Which of 11 crystals of space group Pm has a mean nearest-neighbour distance of 2.06 Å, within 0.04 Å? To answer this, the mean nearest-neighbour distance is calculated for one candidate at a time with PET-OMAD-S in UPET 0.3.1.

For every candidate, the mean atomic mass is known in advance:

```
candidate,mean atomic mass (u)
SiGeSnN4,39.35
Al2Ga3In5Sb10,102.74
Ni4SiGe3,60.09
MgZn3Ge4Te12,102.11
In3AgSbAsSe2,100.87
Al3BN4,18.47
PdPt3Si2Ge2,111.64
Al2In2CdHgO8,51.76
ZrNb2IrSi4,72.70
Mg2ZnHgTe3Se,97.04
AlGa2In5P8,61.77
```

Previous work on crystals of space group Pm shows that a higher mean atomic mass usually goes with a larger mean nearest-neighbour distance. Within crystals of space group Pm, this serves as a guide when choosing which candidate to calculate.

The search starts with AlGa2In5P8, which gives 2.43 Å. Too high, so the search moves to a lower mean atomic mass. SiGeSnN4, at 39.35 u, yields 1.82 Å. A linear estimate based on the last two results puts the required mean atomic mass at about 48.17 u. The nearest candidate left is Al2In2CdHgO8, with 51.76 u, and the calculation gives 2.00 Å. A linear estimate from the last two results places the target at a mean atomic mass of about 55.90 u. The nearest remaining candidate is Ni4SiGe3, at 60.09 u, which yields 2.31 Å. The search was closed after four runs without a match. On the results so far and the rule guiding the search, the crystal sought should have a mean atomic mass between 51.76 u and 60.09 u, yet none of the untried candidates falls within that interval. The closest value found was that of Al2In2CdHgO8, at 2.00 Å.